Calculations with PBEsol, performed in VASP 6.6.1, are used to locate the pressure at which CoRuSi4 (R-3m) has a mean nearest-neighbour distance of 2.333 Å, within 0.003 Å. Calculations are available only at the following settings: 0, 5, 10, 15 and 20 GPa.

The first run, at 15 GPa, gives 2.278 Å. It is well established that pressure usually brings the atoms closer together. As the current result was too low, the setting 10 GPa was the sensible next choice, and it returned 2.294 Å.

A straight line through the previous two results meets the target at approximately -2.2 GPa. Running at the nearest available setting, 0 GPa, gives 2.331 Å. The result falls within the tolerance, which concludes the search.

The following table summarises each of these runs in turn, from the first to the last.

\begin{tabular}{lr}
\hline
pressure (GPa) & mean nearest-neighbour distance (Å) \\
\hline
15 & 2.278 \\
10 & 2.294 \\
0 & 2.331 \\
\hline
\end{tabular}